# Crystals with the wurtzite structure screened for a given Debye temperature

We searched 9 crystals with the wurtzite structure for one with a Debye temperature of 179 K, within 20 K, calculating the Debye temperature of each candidate in turn with PET-MAD-S 1.6+D3(BJ) in UPET. The mean atomic mass of each candidate was already known and is listed below.

```
candidate  mean atomic mass (u)
GeC                        42.3
GaP                        50.3
MgTe                       76.0
GaN                        41.9
AlSb                       74.4
CdTe                      120.0
ZnTe                       96.5
HgTe                      164.1
InSb                      118.3
```

The choice of the next candidate followed earlier results for crystals with the wurtzite structure, in which a higher mean atomic mass was mostly accompanied by a lower Debye temperature. The calculation for the first candidate, HgTe, gave 133 K. With the result too low, we chose CdTe, whose mean atomic mass of 120.0 u was lower. Its calculation gave 153 K. A straight line through the last two results put the target at a mean atomic mass of about 62.7 u. Of the candidates left, AlSb came nearest, at 74.4 u, and it gave 272 K. Drawing a straight line through the last two results gave a mean atomic mass of about 110.0 u for the target. We chose InSb, whose mean atomic mass of 118.3 u was nearest among those left, and obtained 193 K. That result matched 179 K within the tolerance, so the search stopped after four runs.